This workflow looks for the biaxial strain in the (0001) plane that brings the volume per atom of Li2VBiO6 (R3) to 11.4 Å³, allowing a deviation of 0.1 Å³, and answers the question with PBEsol calculations in VASP. Calculations are limited to a fixed set of settings, namely -1, 0, +1 and +2 %.

At 0 %, the starting point, the result is 11.0 Å³. The latest result is too low. The next setting is taken from the side indicated by the fact that stretching a crystal usually gives it more volume, so the search proceeds to +1 %, where the value is 11.2 Å³. From the last two points, a linear estimate places the target at roughly +2.0 %. The run at +2 %, the closest setting on offer, returns 11.4 Å³. This meets the target within the allowed tolerance, and the search ends with three runs in total.